For Sc2GaInO6 (P-3m1), what biaxial strain in the (0001) plane gives an in-plane stress of -7.1 GPa within 0.7 GPa? Calculations with PBEsol, done in VASP, will tell us. The calculations can only be run at the following settings: -1.6, -0.8, +0.8 and +1.6 %.

At +1.6 %, the starting point, the calculation yields 6.0 GPa. The result so far is too high. Since more stretching needs more tensile stress, the next setting should lie on the side that corrects this, so we ran +0.8 %, which gave 3.2 GPa. A straight line through the last two runs reaches the target at about -2.14 %. The nearest available setting is -1.6 %, which gives -7.0 GPa. That is close enough to the target of -7.1 GPa, and no further runs were needed. In total the search took three runs.